For Cs2TiCl6 (Fm-3m), the aim is a volume per atom of 25.700 Å³, within 0.300 Å³, by adjusting the pressure. Each run is calculated with r2SCAN in VASP. Calculations are available only at 0, 2, 4 and 6 GPa.

The search starts at 0 GPa, which gives 30.482 Å³. The value so far is too high. Since pressure lowers the volume per atom, the next setting is 4 GPa, which gives 25.584 Å³. This is close enough to the target, and two runs suffice. By interpolation between the runs, the setting for exactly 25.700 Å³ is about 3.91 GPa.